# A search among films that contain nickel for a given electron affinity

We look for a crystal among 13 films that contain nickel whose electron affinity is 6.300 eV, to within 0.100 eV. Each candidate is calculated in turn with PBE, using VASP 6.6.1.

Previous calculations have established the mean nearest-neighbour distance of each candidate. These values are collected here.

```
candidate          crystal structure                     film  mean nearest-neighbour distance (Å)
MgNiO2(10-10)                   R-3m                    3.5 Å                               1.9909
ZrHfNi2Sn2(11-20)                R3m                    4.3 Å                               2.4954
LiNiIO6(11-20)                  P312                    9.9 Å                               1.8769
HfNiSn(110)             half-Heusler                    4.3 Å                               2.4949
NiWO4(001)                      P2/c                    5.0 Å                               1.8171
NiAs2O6(11-20)                 P-31m                    7.3 Å                               1.8204
NiPt3S4(110)                    Pmmm                    9.0 Å                               2.2358
TiNiSi(110)             half-Heusler                    7.9 Å                               2.3389
NiSnAs2(11-20)                   R3m                    6.0 Å                               2.3611
LiNiO2(100)                     C2/m                    9.6 Å                               1.9161
SrNi2As2(101)                 I4/mmm                    3.9 Å                               2.4333
Zn2NiO3(110)                       –  10 Å, Ni at the surface                               1.9256
TiNiO3(0001)                     R-3                   18.4 Å                               1.9004
```

Among films that contain nickel, a larger mean nearest-neighbour distance has mostly gone together with a smaller electron affinity in earlier results. The search uses this as a guide.

Starting with NiSnAs2(11-20), we obtain an electron affinity of 4.463 eV. This is too low, so a crystal with a smaller mean nearest-neighbour distance is next: Zn2NiO3(110), whose mean nearest-neighbour distance is 1.9256 Å. It gives 5.002 eV. That is below the target, so we choose NiWO4(001), whose mean nearest-neighbour distance of 1.8171 Å is smaller. It gives 6.332 eV. It matches the target of 6.300 eV within the tolerance, and the search stops after three runs.